**Screening crystals of space group I4/mcm for a specified volume per atom**

This record addresses the following question: which of 9 crystals of space group I4/mcm has a volume per atom of 20.66 Å³, within 0.60 Å³? The volume per atom is calculated for one candidate at a time with LDA in VASP.

The candidates and their known mean atomic mass are as follows.

| candidate | mean atomic mass (u) |
|---|---|
| Ni2B | 42.73 |
| EuTiO3 | 49.56 |
| Mn2B | 40.23 |
| Al5Pt | 55.00 |
| MgTiO3 | 24.03 |
| GaInSe2 | 85.62 |
| W2B | 126.16 |
| CsPb2I5 | 147.73 |
| Ta2Si | 129.99 |

The choice of candidate is guided by earlier results for crystals of space group I4/mcm: where the mean atomic mass is higher, the volume per atom is mostly larger as well.

For W2B, the first crystal calculated, the volume per atom is 12.01 Å³. This result is too low. A crystal with a higher mean atomic mass is therefore next. This is CsPb2I5, with a mean atomic mass of 147.73 u. It gives 37.15 Å³. The straight line through the two most recent results reaches the target at a mean atomic mass of about 133.58 u. Ta2Si, whose mean atomic mass of 129.99 u is nearest, yields 15.60 Å³. The search closes here without a result. According to the results collected and the rule used to guide the search, a crystal meeting the aim would have a mean atomic mass from 129.99 u to 147.73 u, and no untried candidate lies in this range. The closest approach, 15.60 Å³, belongs to Ta2Si.